Which of 8 crystals of space group P4/mmm has a shear modulus of 88 GPa, to within 3 GPa? The shear modulus is calculated with SevenNet-0 in SevenNet 0.13.0, one candidate at a time.

Each candidate has a known volume per atom from earlier calculations. They are as follows.

| candidate | volume per atom (Å³) |
|---|---|
| NbAlPb2O6 | 12.679 |
| Cs2HgPbBr6 | 40.075 |
| La3Al2FeO9 | 11.482 |
| Pb2SbF | 28.371 |
| Sr2IrSnO6 | 13.354 |
| NbW3 | 16.581 |
| TiSiPb2O6 | 11.588 |
| K6IBrO2 | 30.204 |

In earlier results for crystals of space group P4/mmm, the shear modulus was mostly lower where the volume per atom was larger. This rule, limited to crystals of space group P4/mmm, informs the selection.

First candidate: Pb2SbF. It gives 12 GPa.

That is too low, so next comes a crystal with a smaller volume per atom: La3Al2FeO9, at 11.482 Å³. It gives 98 GPa.

A straight line through the two latest results meets the target at a volume per atom of about 13.446 Å³. Sr2IrSnO6 (13.354 Å³) is the nearest still untried, and it gives 64 GPa.

On a linear estimate the target needs a volume per atom of about 12.033 Å³. Among the remaining candidates, TiSiPb2O6 is closest at 11.588 Å³. Its result is 90 GPa.

This is the crystal in question, and the search ends.